**Thickness of a film with (100) faces as a control parameter for the ionisation energy of Al2GaSb2As (Imm2)**

At which thickness of a film with (100) faces does the ionisation energy of Al2GaSb2As (Imm2) come to 5.18 eV, within 0.01 eV? This is determined from PBE calculations carried out in VASP 6.6.1. The available runs are restricted to 4.3, 6.4, 8.6 and 10.7 Å, and no intermediate settings can be computed.

The first run, at 10.7 Å, gives 4.89 eV.

The search began at an extreme of the available settings. The value obtained there was too low, which leaves only settings on one side. Of these, 6.4 Å is taken next and gives 4.98 eV.

The last step went in the right direction but not far enough. The next run, at 4.3 Å, further along, gives 5.18 eV.

The result is within the tolerance, so the search is complete after three runs.